Out of 11 crystals of space group Cm, which one has a band gap of 3.1 eV (within 0.1 eV)? To find out, we calculated the band gap for the candidates one after the other, using optB88-vdW in VASP. All crystal structures come from an earlier relaxation with r2SCAN.

To guide the search, the table shows the known mean atomic mass of each candidate.

```
candidate,mean atomic mass (u)
Sc2AlGaSe6,66.04
Si3Ge4Sn3,73.09
In2PN,68.66
Cu3Ag6Pd3Sn4,102.00
Al2GaInO6,33.45
Na3Y3Se5S,63.55
Al2GaIn2Sb5,96.21
ScAlO3,23.99
Si2GeSnC2,45.26
Si5Sn2C5,36.49
Al3InN4,31.47
```

Earlier results for crystals of space group Cm show that those with a higher mean atomic mass mostly have a smaller band gap. We used this to guide which candidate to try. For Sc2AlGaSe6, our first candidate, we get a band gap of 0.3 eV. Since this is too low, the next candidate should have a lower mean atomic mass. We chose ScAlO3 (23.99 u) and got 3.1 eV. This matches 3.1 eV within the tolerance, so the search is over.